# Reaching a set density of states near the Fermi level in Pd2Ge (P-62m) by varying the share of Pd replaced by Ni

The question is which share of Pd replaced by Ni gives Pd2Ge (P-62m) a density of states near the Fermi level of 0.471 states/eV per atom, to within 0.002 states/eV per atom. I answered it with PBEsol calculations in VASP 6.6.1. Runs are only available at 0, 33.3, 50, 83.3 and 100 %.

At 100 % the result is 0.490 states/eV per atom. The value from the first run, at the edge of the available settings, is too high. That leaves one direction only, and 50 % gives 0.470 states/eV per atom. That is close enough, so the search stops after two runs. For exactly 0.471 states/eV per atom, interpolation gives about 52.5 %.